Our aim is to find the strain along [0001] under uniaxial stress at which ZrMoN2 (P-6m2) has a density of states near the Fermi level of 0.485 states/eV per atom, within 0.008 states/eV per atom. To this end we carry out a series of LDA calculations in Elk. Before these calculations were made, the crystal structures had been relaxed with a different method, PBEsol. In answering this, we are restricted to the settings at which a run can be made, namely -1.2, 0, +1.2 and +2.4 %.

At 0 %, the first calculation gives a value of 0.543 states/eV per atom. This is too high, and a single run does not tell us which way to move, so we make a second run at -1.2 %. It gives 0.583 states/eV per atom.

A straight line through the last two runs reaches the target at about +1.7 %. The nearest available setting is +1.2 %, which gives 0.482 states/eV per atom. This meets the target of 0.485 states/eV per atom within the tolerance, which brings the search to an end.

All of the runs described above appear in the table below, which keeps them in the order in which they were made.

```
strain (%)  DOS within 0.2 eV of the Fermi level (states/eV per atom)
0                                                               0.543
-1.2                                                            0.583
1.2                                                             0.482
```